Here the question is which of 11 films with (110) faces that contain gold has a surface energy of 1.517 J/m², within 0.050 J/m². To answer it, I calculate the surface energy with PBEsol in VASP 6.6.1, one crystal at a time. For each candidate, the mean nearest-neighbour distance is known from earlier calculations and is given here.

```
candidate     crystal structure    film  mean nearest-neighbour distance (Å)
In4Au(110)                 Ccce   5.6 Å                                2.776
Li2AuSn(110)              F-43m   6.8 Å                                2.672
Ti2CuAu(110)               P4mm   6.8 Å                                2.596
MnAu4(110)                 I4/m   9.1 Å                                2.741
ScInAu2(110)            Heusler   4.7 Å                                2.807
AuSn(110)             CsCl type  12.3 Å                                2.948
Mn2AlAu(110)               Pmmm   9.0 Å                                2.639
AuSn3(110)               P4/mmm   4.2 Å                                2.795
Fe2CoAu(110)               Pmmm   6.4 Å                                2.430
ScAuSn(110)        half-Heusler   4.5 Å                                2.687
Ag5Au4(110)              I4/mmm  12.2 Å                                2.846
```

Within films with (110) faces that contain gold, the earlier data show that a larger mean nearest-neighbour distance usually means a lower surface energy. This guides which crystal I look at next. The first candidate is Li2AuSn(110). Its surface energy comes out as 0.841 J/m². The result lies below the target. Next I take Fe2CoAu(110), with a smaller mean nearest-neighbour distance of 2.430 Å, and obtain 1.923 J/m². Too high, so the next candidate should have a larger mean nearest-neighbour distance. I pick Ti2CuAu(110), with 2.596 Å, which gives 1.879 J/m². That is too high, so I turn to a crystal with a larger mean nearest-neighbour distance: Mn2AlAu(110), whose mean nearest-neighbour distance is 2.639 Å. It gives 1.515 J/m². This crystal meets the requirement, so no further candidates need to be checked.